Which biaxial strain in the (0001) plane brings the band gap of AlGa3O6 (R3) to 3.215 eV, give or take 0.050 eV? Runs with PBE in VASP settle it. The available runs cover -3, -1.5, 0, +1.5 and +3 % and nothing in between.

At 0 %, the first calculation yields 2.996 eV.
The value is below the target. One point gives no direction, so we try +3 % next and get 2.437 eV.
A straight line through the last two runs reaches the target at about -1.2 %. The nearest available setting is -1.5 %, which gives 3.214 eV.
The value meets the target of 3.215 eV within the tolerance. The search is complete after three runs.